The band gap of PbSb2O6 (P-31m) is to be brought to 1.98 eV, within 0.01 eV, by adjusting the pressure. Each run is an MS2 calculation in VASP 6.6.1. The settings open to calculation are restricted to 0, 2.5, 5 and 7.5 GPa.

The initial run is made at 0 GPa and gives 2.13 eV. At the extreme setting used first, the value was too high. This leaves only the settings on one side to be tried. The run at 2.5 GPa gives 2.08 eV.

Linear estimation from the last two runs suggests 7.5 GPa. Taking the nearest available setting, 7.5 GPa, one obtains 1.98 eV. This falls within the tolerance of the target, so the search ends.

All runs are summarised in the table below, in chronological order.

```
pressure (GPa),band gap (eV)
0,2.13
2.5,2.08
7.5,1.98
```